At which pressure does the electronic permittivity of Mg3ZnO4 (Pm-3m) come to 3.40, within 0.01? This was answered with r2SCAN calculations in the unnamed code. Runs were possible only at 0, 5, 10, 15 and 20 GPa.

The search started at 0 GPa, which gave 3.43.

Since the opening run sat at the edge of the available settings and came out too high, only one direction was left to search. 5 GPa followed and returned 3.40. This was close enough to 3.40 to end the search. In total it took two runs.